The effective hole mass of crystals of space group Pmn2_1 compared with a target value

Which of 12 crystals of space group Pmn2_1 has an effective hole mass of 0.5 mₑ, within 0.1 mₑ? The effective hole mass is calculated for one candidate at a time, with r2SCAN in the unnamed plane-wave code.

Listed below, for each candidate, is the band gap as obtained in earlier calculations.

| candidate | band gap (eV) |
|---|---|
| Al2AsP | 1.737 |
| LiAgCl2 | 2.874 |
| SiCN2 | 1.956 |
| GaInP2 | 1.458 |
| FePI | 0.650 |
| ZrGeO4 | 2.660 |
| CsRbPb2I6 | 2.853 |
| Li3PS4 | 3.167 |
| GdYSc2O6 | 4.604 |
| CsRbPb2Cl6 | 3.675 |
| CsRbPb2Br6 | 3.246 |
| Ca2Cl3F | 5.317 |

In the earlier results for crystals of space group Pmn2_1, the effective hole mass was mostly larger for crystals whose band gap is larger. This trend guided the order in which candidates were examined.

The first candidate is CsRbPb2I6, and its effective hole mass comes out as 0.9 mₑ.

Since the value is too high, a candidate with a smaller band gap is chosen. SiCN2 (1.956 eV) gives 0.6 mₑ.

The target of 0.5 mₑ is matched within the tolerance by this crystal, and the search was closed after two runs.